The question here is which of 9 crystals of space group P4/mmm that contain iridium has a maximum atomic spin moment of 1.4 μB, within 0.1 μB. We calculate the maximum atomic spin moment one candidate at a time with PBE in Quantum ESPRESSO 7.5. Each candidate's density of states near the Fermi level is already known from earlier calculations, and the table collects them:

```
candidate   DOS within 0.2 eV of the Fermi level (states/eV per atom)
Co2IrMo                                                           0.9
FePdIr6                                                           1.3
FeNiIr2                                                           1.2
FePtIr6                                                           1.2
Co2AgIr                                                           1.1
Al4CoRhIr2                                                        0.2
FeAuIr6                                                           1.3
MnIr                                                              1.0
Co2NiIr                                                           1.5
```

Earlier results give a useful rule for crystals of space group P4/mmm that contain iridium: where the density of states near the Fermi level is higher, the maximum atomic spin moment is mostly larger as well. We let this guide the choice.

1. Our first choice is Al4CoRhIr2, and we get 0.6 μB.
2. This is below the target. The next crystal is MnIr, whose density of states near the Fermi level of 1.0 states/eV per atom is higher. It gives 1.5 μB.

That settles it: this is the crystal we were looking for, found after two runs.